Search among 12 crystals of space group R3m that contain nitrogen for an elastic constant C44 of 20.7 GPa, within 4.0 GPa. Each elastic constant C44 is calculated separately, with SevenNet-0 in SevenNet.

We start from known values. Earlier calculations give the following volume per atom for the candidates:

<table>
<tr><th>candidate</th><th>volume per atom (Å³)</th></tr>
<tr><td>ZnSiN2</td><td>10.82</td></tr>
<tr><td>AlGa4As4N</td><td>21.38</td></tr>
<tr><td>TiNb3CN3</td><td>10.87</td></tr>
<tr><td>TiMoCN</td><td>10.01</td></tr>
<tr><td>AlB4Sb4N</td><td>16.95</td></tr>
<tr><td>B2PN</td><td>8.74</td></tr>
<tr><td>Zr2Hf2NbN5</td><td>11.82</td></tr>
<tr><td>GaIn6N7</td><td>15.54</td></tr>
<tr><td>HfTi2Nb2N5</td><td>10.62</td></tr>
<tr><td>ZrHf2N2</td><td>14.21</td></tr>
<tr><td>HfMoCN</td><td>11.04</td></tr>
<tr><td>ZrMoCN</td><td>11.25</td></tr>
</table>

For crystals of space group R3m that contain nitrogen, a larger volume per atom mostly goes with a lower elastic constant C44. We use this to pick the next candidate. Start with TiNb3CN3. Result: 115.6 GPa. Since the result is too high, the next candidate has a larger volume per atom. This is AlB4Sb4N, with 16.95 Å³. Its result: 29.1 GPa. The result is above the target. So the next pick is AlGa4As4N, with a larger volume per atom of 21.38 Å³. It gives 22.1 GPa. This is the crystal that was sought.